# Lattice parameter b of ZrTi3Si4 (Pm) as a function of pressure

At which pressure does the lattice parameter b of ZrTi3Si4 (Pm) reach 3.652 Å, within 0.003 Å? We answer this with calculations using PET-OMat-S in UPET. For this question, the set of allowed settings is fixed: 0, 2, 4 and 8 GPa.

Starting at 0 GPa, the calculation gives 3.680 Å.

At this point the result is too high. It is known that pressure usually shortens the lattice parameters. Applying this, the next setting is 4 GPa, and the run gives 3.651 Å. No further runs are needed, because this value is within the tolerance. In total, the search took two runs.